Finding the pressure that gives TiO2 (P4_2/mnm) the wanted mean nearest-neighbour distance

We looked for the pressure at which the mean nearest-neighbour distance of TiO2 (P4_2/mnm) comes to 1.927 Å, give or take 0.001 Å. All runs were done with Buckingham in LAMMPS 22 Jul 2025. We only have calculations at 0, 2.5, 5 and 7.5 GPa, so those are the settings to choose from.

A first calculation at 5 GPa comes out at 1.912 Å. The value so far is too low. Since pressure usually brings the atoms closer together, the next setting to try is 2.5 GPa, which gives 1.919 Å. A linear estimate from the last two runs points to about -0.4 GPa. We use 0 GPa, the closest setting available, and get 1.927 Å. This is close enough to the target of 1.927 Å, and the search ends after three runs.